# Looking for the right electron affinity among films with (0001) faces

The search is for one of 12 films with (0001) faces with an electron affinity of 4.7 eV, give or take 0.2 eV. Each candidate is calculated in turn with r2SCAN+rVV10 in VASP. The crystal structures were relaxed beforehand with PBE, a different method from the one used for these values. The band gap of every candidate is known from previous calculations. Here they are:

```
candidate	crystal structure	film	band gap (eV)
La2O3(0001)	P-3m1	18.6 Å	4.308
SnO2(0001)	P3_221	10.6 Å	2.121
MgSiO3(0001)	R-3	9.1 Å	4.696
In2O3(0001)	R-3c	9.8 Å	1.803
Si15Sb2N18(0001)	–	7 Å, Sb at the surface	1.699
In2S3(0001)	R-3c	11.9 Å	1.234
SiSn(0001)	P-6m2	7.0 Å, H-capped	0.636
Al2O3(0001)	R-3c	13.1 Å	5.482
GeO2(0001)	P3_121	5.8 Å	2.304
SiO2(0001)	P3_121	11.0 Å	4.162
Si3N4(0001)	P6_3/m	7.3 Å	2.268
Te(0001)	P3_121	6.0 Å	0.498
```

Among films with (0001) faces, a larger band gap has mostly gone together with a smaller electron affinity in earlier results. That helps decide which candidate to try.

Our first calculation, for In2S3(0001), gives 5.9 eV. That is too high, so the next pick has a larger band gap: GeO2(0001), at 2.304 eV. It gives 6.2 eV. The result for GeO2(0001) moved away from the target, against the rule of thumb, so the band gap is not all that counts. The search goes on. Since the result is above the target, I picked SiO2(0001), with a larger band gap of 4.162 eV, and got 4.6 eV. With this result, the search is over: this is the crystal we wanted, found after three runs.